We want the shear modulus of Nb (bcc) at 65 GPa, within 5 GPa. Calculations with PET-OMAD-S in UPET tell us which share of Nb replaced by W achieves this. Runs are available at 0, 25, 50, 75 and 100 % and at no other setting, so the answer must be one of these.

A first calculation at 100 % gives 119 GPa. Our first choice is the setting at one end of the range, and the result is too high. Only one side is left to search. We continue with 50 %, which gives 63 GPa. The run at 50 % yields 63 GPa and so meets the target of 65 GPa. Exactly 65 GPa corresponds, by interpolation between the runs, to about 51.8 %.